Using PySCF 2.15.1 with HSE06, the minimum direct gap is calculated for one candidate at a time, to find which of 11 crystals with the zinc-blende structure has a value of 3.2 eV, within 0.1 eV. A separate method, PBEsol, was used to relax the crystal structures before these calculations were made. Each candidate's mean atomic mass is known in advance and appears in the table below.

| candidate | mean atomic mass (u) |
|---|---|
| BN | 12.4 |
| TiGe | 60.2 |
| AuI | 161.9 |
| CdSe | 95.7 |
| GaP | 50.3 |
| BAs | 42.9 |
| ZnTe | 96.5 |
| GaN | 41.9 |
| AgI | 117.4 |
| ZrC | 51.6 |
| BSb | 66.3 |

Among crystals with the zinc-blende structure, the minimum direct gap has mostly been found to decrease as the mean atomic mass becomes higher in earlier results, so this helped decide which candidate to try next.

ZrC is calculated first, with a result of 0.9 eV.

The result lies below the target, so GaN is tried next, as its mean atomic mass is lower (41.9 u). It gives 2.8 eV.

This is too low, so the next candidate has a lower mean atomic mass: BN, with 12.4 u. It gives 10.5 eV.

Since no untried candidate has a mean atomic mass between 12.4 u and 41.9 u, which is where the results and the search rule place the wanted crystal, the search ends without a result. GaN came closest, with 2.8 eV.